The target is a c-axis Drude plasma energy of 9.463 eV ± 0.006 eV for Nb (bcc). The required biaxial strain in the (001) plane is found from PBEsol runs in GPAW. Calculations are available only at -1.5, -0.75, +0.75 and +1.5 %.

At -1.5 %, the result is 9.345 eV.

The first run, at an extreme setting, gave a value too low, so only settings on one side remain. -0.75 % is next and gives 9.376 eV.

A straight line through the last two runs reaches the target at about +1.35 %. The nearest available setting, +1.5 %, gives 9.462 eV.

This is within tolerance of the target, and no further runs are needed.